### Search among crystals of space group Cm for a given Young's modulus

A search is made among 10 crystals of space group Cm for a Young's modulus of 60.1 GPa, within 4.0 GPa. One candidate at a time is calculated, with r2SCAN in the unnamed plane-wave code.

Known volume per atom of the candidates, from previous calculations:

| candidate | volume per atom (Å³) |
|---|---|
| HfTi2Pb3O9 | 13.3 |
| Sc2AlIn3N6 | 14.2 |
| FeCoNi4Pt3 | 12.5 |
| Zn2HgSeS2 | 22.5 |
| Ga4SbAsP2 | 22.9 |
| Cu2HgSnTeSeS2 | 24.3 |
| Hg4SeS3 | 26.9 |
| Al5Ga3As4P4 | 22.1 |
| AlInP2 | 23.0 |
| TaAg3Pt | 16.7 |

The choice was guided by earlier results for crystals of space group Cm: where the volume per atom is larger, the Young's modulus is mostly lower. First candidate: Sc2AlIn3N6. Result: 152.6 GPa. The result is too high, so a crystal with a larger volume per atom is taken next: Zn2HgSeS2, with 22.5 Å³. It gives 69.0 GPa. A straight line through the last two points meets the target at a volume per atom of about 23.4 Å³. AlInP2 is taken as nearest, at 23.0 Å³, and gives 107.3 GPa. The rule of thumb fails for AlInP2: its result lies further from the target. The volume per atom therefore does not decide alone. More candidates follow. Since the last value exceeds the target, a candidate with a larger volume per atom is chosen. Hg4SeS3 (26.9 Å³) gives 38.5 GPa. A straight line through the last two results puts the target at a volume per atom of about 25.7 Å³. Of those left, Cu2HgSnTeSeS2 comes nearest (24.3 Å³) and gives 58.0 GPa. This crystal matches the target, so the search is stopped. Total: five runs.